Which of 13 films with (11-20) faces has an ionisation energy of 6.4 eV, to within 0.1 eV? The ionisation energy is obtained candidate by candidate from HSE06@PBE calculations in GPAW 26.7.0. The geometries used here come from an earlier relaxation with PBE. From earlier calculations, the candidates have the following values of band gap.

```
candidate,crystal structure,film,band gap (eV)
Li2IrReO6(11-20),R-3,5.1 Å,1.63
GaAlP2(11-20),R3m,5.8 Å,1.21
Al3SbAs2(11-20),P3m1,4.2 Å,2.43
InAlN2(11-20),P3m1,5.0 Å,1.68
CdHgS2(11-20),–,"8 Å, S at the surface",1.92
AlInO3(11-20),R3c,10.4 Å,3.21
GaAlN2(11-20),R-3m,8.9 Å,1.44
Al2InP3(11-20),P3m1,6.0 Å,1.34
Ga3InP4(11-20),P3m1,9.9 Å,2.14
AlGa2P3(11-20),P3m1,7.8 Å,2.04
ZnCd2SeS2(11-20),P3m1,8.3 Å,2.57
MgZnTe2(11-20),P3m1,8.9 Å,2.97
BaGeF6(11-20),R-3m,3.7 Å,8.15
```

Earlier results for films with (11-20) faces show that those with a larger band gap mostly have a higher ionisation energy. This trend guides the choice of candidates.

1. Al2InP3(11-20) is taken first and gives 6.0 eV.
2. The value lies below the target. The search therefore moves to CdHgS2(11-20), with a larger band gap of 1.92 eV, and obtains 6.4 eV.

This crystal thus meets the target of 6.4 eV within the tolerance and ends the search after two runs.